The task is to find the biaxial strain in the (001) plane at which Sr3ZrTi2O9 (Cmmm) has a volume per atom of 12.149 Å³. A deviation of 0.020 Å³ is allowed. Each run is a calculation with LDA, done in VASP. Only the following settings can be computed: -2.25, -1.5, -0.75 and 0 %.

Start with 0 %. The calculation returns 12.286 Å³.

We have a value that is too high. It is known that stretching a crystal usually gives it more volume. This points to -0.75 % as the next setting. That run gives 12.151 Å³. The result lies within the tolerance. We are done after two runs.